# Matching a wanted formation energy within a set of crystals that contain magnesium

We want to find, among 12 crystals that contain magnesium, a crystal whose formation energy is -0.5066 eV/atom, allowing 0.0500 eV/atom. The formation energy is calculated for one candidate after another with r2SCAN in VASP. From earlier calculations we already know the mean nearest-neighbour distance of every candidate. They are collected here.

| candidate | structure | mean nearest-neighbour distance (Å) |
|---|---|---|
| MgBe3Se4 | P-43m | 2.305 |
| Mg6Te4SeS | P3 | 2.616 |
| MgBi | NiAs type | 3.056 |
| Mg5CdSe4S2 | Cm | 2.497 |
| MgBe2P2 | P-3m1 | 2.300 |
| Mg7HgTe8 | Pm | 2.798 |
| BaMgCl2F2 | Cm | 2.257 |
| MgScGe | P6_3/mmc | 2.773 |
| MgZn3Cd4Te5Se3 | Pm | 2.610 |
| Mg3Zn3Cd2Te8 | Cmm2 | 2.724 |
| Mg4SiGe | P4/mmm | 2.744 |
| MgHgTe2 | Imma | 2.885 |

Earlier results for crystals that contain magnesium show that those with a larger mean nearest-neighbour distance mostly have a higher formation energy, and this guides the choice. First we calculate MgZn3Cd4Te5Se3 and obtain -0.6994 eV/atom. Too low. The next candidate, Mg6Te4SeS, has a larger mean nearest-neighbour distance of 2.616 Å and gives -1.2015 eV/atom. With Mg6Te4SeS, the value went the wrong way despite the rule of thumb. Evidently the mean nearest-neighbour distance is not the only factor, and the search goes on. We are below the target, so we move to a larger mean nearest-neighbour distance and take MgScGe (2.773 Å). The result is -0.5200 eV/atom. This is the crystal we were looking for, and the search ends here.